At which biaxial strain in the (001) plane does the minimum direct gap of Ga3AlAs4 (P-43m) reach 1.128 eV, to within 0.020 eV? Calculations with r2SCAN in GPAW answer this. Runs are possible only at -1.2, 0, +1.2 and +2.4 %.

A first run is made at 0 %. It gives 1.301 eV. The value is above the target. With only one run the direction is unclear, so +2.4 % is tried next, giving 0.931 eV. Drawing a straight line through the last two results puts the target near +1.1 %. At +1.2 %, the nearest available, the value is 1.114 eV. That meets the target of 1.128 eV within the tolerance, so no further runs are needed.